## Finding a given minimum direct gap among crystals that contain phosphorus

I looked for a crystal among 15 crystals that contain phosphorus with a minimum direct gap of 1.836 eV within 0.060 eV, calculating one candidate at a time with LDA in GPAW. Before these calculations, the structures were relaxed with HSE06, a different method. Below is the mean atomic mass of each candidate, which is already known.

| candidate | structure | mean atomic mass (u) |
|---|---|---|
| MgPbP2 | I-42d | 73.4 |
| Ba4BiPSe | I4mm | 124.0 |
| InP | wurtzite | 72.9 |
| Al3Ga3Sb2As3P | Cm | 65.8 |
| ZnSnAsP | I2_12_12_1 | 72.5 |
| CdP2 | Pna2_1 | 58.1 |
| Ga3PN2 | Cmc2_1 | 44.7 |
| AlBPN | P3m1 | 20.7 |
| CdSiP2 | I-42d | 50.6 |
| Ba2Ca2BiPS | I4mm | 89.5 |
| MgSnAsP | I2_12_12_1 | 62.2 |
| Ba4BiPO | I4mm | 115.0 |
| Al4Sb2AsP | Cm | 57.2 |
| AlGa2As2P | Imm2 | 57.9 |
| ZnSnP2 | I-42d | 61.5 |

For crystals that contain phosphorus, earlier results show a smaller minimum direct gap mostly in those with a higher mean atomic mass. The search follows this.

1. First candidate: CdP2, giving 1.590 eV.
2. The value is too low, so a lower mean atomic mass is needed. Ga3PN2, at 44.7 u, gives 1.851 eV.

That meets the target of 1.836 eV, and the search stops after two runs.